The search covers 12 cadmium-doped crystals, of which one with a substitution energy of 1.5 eV, to within 0.2 eV, is required. Each candidate is calculated individually with PET-OMat-S in UPET 0.3.1.

Previous calculations supply the following values of the change in volume per atom for the candidates.

| candidate | crystal structure | defect | change in volume (%) |
|---|---|---|---|
| Zn2NiPd | Pmmm | Cd-doped, cell of 32 atoms | 1.47 |
| In2SnTe | I-42d | Cd-doped, cell of 32 atoms | -0.41 |
| AlCuO2 | R-3m | Cd-doped, cell of 28 atoms | 5.92 |
| AlGaO3 | R3c | Cd-doped, cell of 40 atoms | 2.40 |
| GaInP2 | P-4m2 | Cd-doped, cell of 32 atoms | -0.10 |
| SrMg2Sb2 | P-3m1 | Cd-doped, cell of 30 atoms | 0.14 |
| Mg2ZnCu3 | R-3m | Cd-doped, cell of 24 atoms | 2.36 |
| Sc2Si2O7 | Fd-3m | Cd-doped, cell of 44 atoms | 1.49 |
| SnO2 | Pbcn | Cd-doped, cell of 24 atoms | 2.41 |
| ZrZn2 | cubic Laves | Cd-doped, cell of 24 atoms | 1.79 |
| In6Sb2As3P | P3m1 | Cd-doped, cell of 36 atoms | -0.49 |
| AlGa2In2Sb5 | R3m | Cd-doped, cell of 40 atoms | 0.64 |

In earlier results for cadmium-doped crystals, the change in volume per atom and the substitution energy mostly rise together, those with a larger change in volume per atom having a higher substitution energy. This serves as a guide to the choice.

Cd-doped In6Sb2As3P is calculated first and gives 0.4 eV. This result is too low, so a crystal with a larger change in volume per atom is taken next: Cd-doped SrMg2Sb2, with a change in volume per atom of 0.14 %. It gives 0.6 eV. A straight line through the preceding two results meets the target at a change in volume per atom of approximately 2.98 %. The candidate closest to this is Cd-doped SnO2, with 2.41 %, and it yields 5.2 eV. On a linear estimate, the target should be met at a change in volume per atom near 0.58 %. Cd-doped AlGa2In2Sb5, with a change in volume per atom of 0.64 %, is the nearest of the remaining crystals and gives 0.4 eV. A straight line through the last two results places the target at a change in volume per atom of about 1.05 %. Of the remaining candidates, Cd-doped Zn2NiPd comes closest, with 1.47 %, and gives 1.5 eV. This crystal thus satisfies the criterion, and the search ends here.